Finding the biaxial strain in the (001) plane that gives HfO2 (I4_1/amd) a chosen band gap

The question here is which biaxial strain in the (001) plane brings the band gap of HfO2 (I4_1/amd) to 4.49 eV, with a tolerance of 0.02 eV. The runs were done with PBE in VASP 6.6.1. Keep in mind that runs can be done only at -3, -2, -1 and 0 %.

The search begins with a run at 0 %, which gives 4.44 eV. Starting from an extreme setting gave a value that is too low. That leaves settings on one side only, and the next run, with -2 %, gives 4.70 eV.

With the target between the results at -2 % and 0 %, we choose -1 % next and obtain 4.56 eV. Neither -1 % nor 0 % gives a result within the tolerance, although the target of 4.49 eV lies between them and no setting lies between the two. Of these, 0 % is closest, with 4.44 eV. Drawing a straight line between the two results, the target would be reached at about -0.4 %.